Among 10 crystals of space group I-4m2, I am looking for one with a c-axis lattice thermal conductivity at 300 K of 18.19 W/(m K), within 2.00 W/(m K). I calculate the c-axis lattice thermal conductivity at 300 K one candidate at a time with PBEsol in GPAW 26.7.0.

The table below gives the Debye temperature of each candidate, as known from earlier calculations.

```
candidate  elastic Debye temperature (K)
KLiZnTe2                           174.9
AlB2AsP2                           676.7
Si4GeSn                            428.0
TiSi2C3                            722.0
AlGa2Sb3                           264.0
Al3As2P                            419.0
Al2GaAs3                           360.0
Al2InAs3                           318.2
KLiCdTe2                           144.4
In2BP3                             364.2
```

To choose the next candidate, I relied on earlier results for crystals of space group I-4m2: in these, a higher Debye temperature mostly comes with a higher c-axis lattice thermal conductivity at 300 K.

The first candidate is Al2InAs3, with a c-axis lattice thermal conductivity at 300 K of 12.27 W/(m K).

The value is too low. So the next pick is In2BP3, whose Debye temperature is higher, at 364.2 K. It gives 8.05 W/(m K).

Against the rule of thumb, In2BP3 took the result further from the target. The Debye temperature is clearly not the only factor, and the search goes on. Since the result is too low, I moved to Si4GeSn, whose Debye temperature is higher at 428.0 K. The result is 17.11 W/(m K).

With this result, I have found the crystal I was looking for, after three runs.